**Search among crystals of space group Cm for a set band gap**

Question: which of 9 crystals of space group Cm has a band gap of 0.34 eV, within 0.04 eV? The band gap is calculated for one candidate at a time, with vdW-DF-cx in VASP. Relaxation of the structures was done separately, with PBE, before the runs listed here.

Listed below is the mean atomic mass of every candidate, known in advance.

| candidate | mean atomic mass (u) |
|---|---|
| AlGa4As5 | 68 |
| Sn5SbAs6 | 97 |
| Zr2Hf4C3N3 | 81 |
| Sc2AlGaN4 | 30 |
| La2Ga3Ir2Sb3 | 124 |
| Si2Ge | 43 |
| ScNb2VB4 | 41 |
| Si5Ge6Sn | 58 |
| MgZnO2 | 30 |

For crystals of space group Cm, earlier results link a higher mean atomic mass with a smaller band gap in most cases. Candidates are picked with this in mind.

Starting with Sn5SbAs6, the band gap comes out at 0.00 eV. The result is below target. Next comes Zr2Hf4C3N3, whose mean atomic mass is lower at 81 u, and it gives 0.00 eV. The result lies below the target. The next candidate therefore has a lower mean atomic mass: AlGa4As5, at 68 u, which gives 0.36 eV. That matches. Search done after three runs.